Using MACE-MPA-0 in MACE, we search for the pressure that gives Hf2SiC (R-3m) a mean nearest-neighbour distance of 2.3767 Å, within a tolerance of 0.0020 Å. Keep in mind that the runs are limited to 0, 2, 4 and 8 GPa.

The first run, at 4 GPa, gives 2.3936 Å. So far the result is too high. We know that pressure usually brings the atoms closer together. That points us to 8 GPa, and this run gives 2.3779 Å. That is within the tolerance, so the search ends here after two runs.